# CaS (rock salt): finding the share of S replaced by Se that gives the wanted heat capacity at 300 K

Question: at which share of S replaced by Se does the heat capacity at 300 K of CaS (rock salt) reach 23.65 J/(K·mol of atoms), within 0.04 J/(K·mol of atoms)? Calculations with PBEsol in Quantum ESPRESSO are used to find out. Runs can be done only at 0, 25, 50, 75 and 100 %.

First run at 100 %: 24.24 J/(K·mol of atoms). With the first run at the end of the range and the result too high, the search can only go one way. 75 % comes next and gives 24.09 J/(K·mol of atoms). On a linear estimate the target lies at about 2 %. The closest setting that can be run is 0 %: 23.39 J/(K·mol of atoms). A straight line through the last two runs reaches the target at about 28 %. The nearest available setting is 25 %, which gives 23.67 J/(K·mol of atoms). This meets the target of 23.65 J/(K·mol of atoms). Search ends.

In the order they were carried out, the runs were as follows.

| share replaced (%) | isobaric heat capacity at 300 K (J/(K·mol of atoms)) |
|---|---|
| 100 | 24.24 |
| 75 | 24.09 |
| 0 | 23.39 |
| 25 | 23.67 |